BaSrO2 (R-3m): determination of the shear strain between [0001] and [11-20] required for a specified mean nearest-neighbour distance

This memo sets out a search for the shear strain between [0001] and [11-20] giving BaSrO2 (R-3m) a mean nearest-neighbour distance of 2.623 Å within 0.001 Å, using PET-MAD-S 1.6 calculations in UPET. Runs are limited to 0, +0.75, +1.5 and +2.25 %, and no intermediate settings are available.

A first calculation at +1.5 % yields 2.631 Å.

That is too high. To establish the direction, a second run at 0 % was made, giving 2.646 Å.

The last two runs, joined by a straight line, point to about +2.30 %. The run at +2.25 %, the nearest available, gives 2.623 Å.

This meets the target of 2.623 Å within tolerance. The search is complete after three runs.